**Picking a crystal from the point defects in crystals that contain nitrogen by its maximum gap near the Fermi level**

Question for this entry: which of the 13 point defects in crystals that contain nitrogen reaches a maximum gap near the Fermi level of 0.585 eV (within 0.100 eV)? Each candidate gets its own PBE calculation in Quantum ESPRESSO.

Earlier calculations give the following distances to the site's neighbours for the candidates:

| candidate | crystal structure | defect | mean distance to neighbours (Å) |
|---|---|---|---|
| Si3GeSn2N8 | Pm | 6.25% C | 1.9666 |
| Si3N4 | I-43d | Al-doped, cell of 28 atoms | 1.8708 |
| Al5GaN6 | Cm | 16.7% O | 1.9945 |
| Sc2AlInN4 | P2/m | Sn-doped, cell of 32 atoms | 2.2159 |
| Lu3Sc2N5 | R-3m | 20% O | 2.3916 |
| YScInN3 | Imm2 | Ge-doped, cell of 30 atoms | 2.3813 |
| Si3Ge3N8 | P-6 | O-doped, cell of 28 atoms | 1.8285 |
| Li4ZnH3N3 | Imm2 | In-doped, cell of 44 atoms | 2.2395 |
| Li2CN2 | I4/mmm | P-doped, cell of 45 atoms | 1.6464 |
| B3AsN2 | Cm | Be-doped, cell of 36 atoms | 1.6219 |
| Y2Si3N4O3 | P-42_1m | Ge-doped, cell of 48 atoms | 1.8463 |
| Y2ScInN4 | Pmmm | Si-doped, cell of 32 atoms | 2.6334 |
| Ge2SiN4 | Cc | In-doped, cell of 28 atoms | 2.0945 |

Previous results for point defects in crystals that contain nitrogen link a larger distance to the site's neighbours with a smaller maximum gap near the Fermi level in most cases, and I choose the next candidate with that in mind.

For Ge-doped Y2Si3N4O3, the first candidate, the result is 2.841 eV. Above target. Next candidate: Lu3Sc2N5 with 20% O, distance to the site's neighbours 2.3916 Å, which is larger. It gives 0.654 eV. Good enough: this crystal meets the target, and it took two runs.